Goal for InAu2 (P6_3/mmc): find the pressure that gives a lattice parameter a of 4.719 Å, to within 0.008 Å. Runs are done in VASP at the r2SCAN level. Calculations are limited to 0, 5, 10 and 15 GPa.

Starting at 0 GPa, the calculation gives 4.787 Å. So far the value is too high. Known from physics: pressure usually shortens the lattice parameters. Next run uses 5 GPa and gives 4.725 Å. That is within the tolerance of the target, so the search stops here.